Among 12 crystals of space group P-4m2, we search for one whose band gap is 2.548 eV within 0.100 eV. The candidates are calculated one by one with LDA, using Quantum ESPRESSO. The crystal structures had been relaxed with PBEsol before these calculations. Each candidate's mean atomic mass is already available and is shown in the table.

```
candidate,mean atomic mass (u)
HfSn3O8,55.22
HfGeO4,52.52
HfSnO4,60.20
AlBAs2,46.91
YNbO4,40.97
Na2MgS2,26.88
HfGe2Sn,110.61
CsVCuN2,55.08
Zr2CuSb3,101.88
Cd2SeS,83.96
YTaO4,55.64
Mg2SeS,39.91
```

In crystals of space group P-4m2, as earlier results show, the band gap mostly decreases as the mean atomic mass becomes higher. This served as our guide in the search.

For HfGe2Sn, the first candidate, the calculated band gap is 0.000 eV. Since the value is too low, the next choice is AlBAs2, with a lower mean atomic mass of 46.91 u. Its result is 0.406 eV. Too low, so we move to a lower mean atomic mass. The candidate Na2MgS2 has 26.88 u and gives 2.605 eV. Since this crystal meets the target, we stop here.